Search over thickness of a film with (10-10) faces for a target surface energy in PtTeSe (P-3m1)

This search aimed to find the thickness of a film with (10-10) faces that brings the surface energy of PtTeSe (P-3m1) to 0.68 J/m², within 0.01 J/m². All runs used PBEsol in VASP 6.6.1. Calculations could be set up at 6.8, 10.2, 13.6 and 17 Å and at no other settings.

The first run, at 17 Å, gave 0.76 J/m². After the first run at the end of the range gave too high a value, the only settings left were on one side of it. We ran 10.2 Å next. The result was 0.68 J/m². It lay within the tolerance, and the search stopped there.